We sought the pressure at which the volume per atom of AlCo2CuO4 (C2/m) reaches 10.10 Å³, within 0.03 Å³, using PBE calculations in VASP. Runs can be carried out only at 0, 3, 6 and 12 GPa, with no intermediate settings.

At 6 GPa, the initial run returns 9.94 Å³. With the current value too low, the choice of the next setting follows from the fact that pressure lowers the volume per atom. Accordingly, 3 GPa is calculated next and yields 10.11 Å³.

Since this is within the tolerance, the search is complete after two runs. Interpolation between the runs places the setting for exactly 10.10 Å³ at roughly 3.18 GPa.